Which of 14 crystals of four elements gives a band gap of 2.15 eV? We accept results within 0.09 eV. Calculations use revTPSS in VASP 6.6.1, one candidate at a time. The crystal structures were relaxed beforehand with PBE. Each candidate comes with a known mean atomic mass, shown here.

```
candidate	structure	mean atomic mass (u)
InTlSeS	P4/mmm	107.56
Mg3Cd3Se2S4	P3m1	58.03
GaIn2As2P	I-4m2	80.03
Al2Cd3SnO8	Cm	45.56
Ti3Mo5CN7	Cm	45.84
ScAl2BN4	Pm	20.72
Mn2In8CuAu	P422	107.41
LuSbN2F2	P-4m2	60.46
Al2GaInSb4	Cm	90.69
CsNiP3O9	R3	30.61
Hf3W3CN5	P3m1	97.42
KNiP3O9	R3	23.91
BaSr7Zn4S12	Pm	58.20
Ni2SbPS2	P2_1	55.71
```

Among crystals of four elements, a higher mean atomic mass mostly goes with a smaller band gap. This comes from earlier results. It helps us pick the next candidate.

The search begins with InTlSeS, which gives 0.00 eV. The result is below the target. The next candidate should have a lower mean atomic mass. We take Al2Cd3SnO8, whose mean atomic mass is 45.56 u, and get 0.74 eV. Too low. We move to a lower mean atomic mass and try ScAl2BN4 (20.72 u). The result is 2.14 eV. The result is close enough to the target. So this crystal is the one we wanted.